Screening crystals that contain germanium for a target band gap

The search looks among 8 crystals that contain germanium for one with a band gap of 2.94 eV, to within 0.09 eV. Candidates are calculated one after the other with evGW0@PBEsol in VASP. Structural relaxation was done beforehand with r2SCAN+rVV10, a different method from that of the calculations themselves. The mean atomic mass of each candidate is already known and is listed below:

```
candidate	structure	mean atomic mass (u)
ScGe2SbTe5	P3m1	105.6
GeH4	C2/c	15.3
Ge2TeSe	Pmn2_1	88.0
Ge7SnSe8	Cm	78.7
GeSe	Pnma	75.8
GeSn3Se4	Cmc2_1	93.1
GeH4	P2_12_12_1	15.3
Ge5Sn3Se8	Cm	84.4
```

For crystals that contain germanium, earlier results suggest that the band gap is mostly smaller where the mean atomic mass is higher. The choice of candidates follows this trend. The calculation for GeSn3Se4, the first candidate, gives 0.99 eV. Since the value is too low, the search turns to a lower mean atomic mass, choosing GeSe (75.8 u). It gives 1.14 eV. The result is below the target. The next candidate, GeH4 (C2/c), has a lower mean atomic mass of 15.3 u and gives 2.88 eV. The search ends with GeH4 (C2/c), whose value of 2.88 eV is close enough to 2.94 eV, after three runs.